We look for a crystal with a minimum direct gap of 1.32 eV, within 0.10 eV. There are 12 crystals of three elements to choose from. Each candidate is calculated on its own, with LDA in GPAW. Earlier calculations give the volume per atom of each candidate. The table lists them.

| candidate | structure | volume per atom (Å³) |
|---|---|---|
| LiAlS2 | R-3m | 15.210 |
| HfPdSn | half-Heusler | 20.090 |
| MgGeO3 | P4mm | 10.977 |
| AlGa5N6 | P31m | 11.293 |
| BiSbS3 | R3m | 23.545 |
| TiNiGe | half-Heusler | 14.156 |
| ZrSi2O6 | C2 | 14.733 |
| AlBAs2 | R3m | 17.720 |
| BaMg2Sb2 | P-3m1 | 30.558 |
| LiAgTe | half-Heusler | 21.205 |
| LuPdSb | half-Heusler | 21.505 |
| Nb3Al3N8 | P-6 | 13.470 |

We use a trend from earlier results. In crystals of three elements, a larger volume per atom usually comes with a smaller minimum direct gap. We start with Nb3Al3N8. Its minimum direct gap comes out as 1.43 eV. This is too high. So we pick a crystal with a larger volume per atom: TiNiGe, with 14.156 Å³. It gives 1.35 eV. This value is close enough to 1.32 eV. We have found our crystal.